**Looking for the biaxial strain in the (001) plane that gives BAs (zinc blende) the wanted density**

At which biaxial strain in the (001) plane does the density of BAs (zinc blende) come to 5.03 g/cm³, give or take 0.01 g/cm³? We answer this with PBE runs in GPAW. The available settings are limited to 0, +1, +2 and +3 %, and the answer must be sought among these.

The first run, at 0 %, gives 5.11 g/cm³.

With the value too high and knowing that stretching a crystal usually lowers its density, we step over to +2 %. That run gives 4.96 g/cm³.

Going by a linear estimate, about +1.1 %. The nearest setting is +1 %, giving 5.03 g/cm³.

That is within the tolerance, so the search stops here after three runs.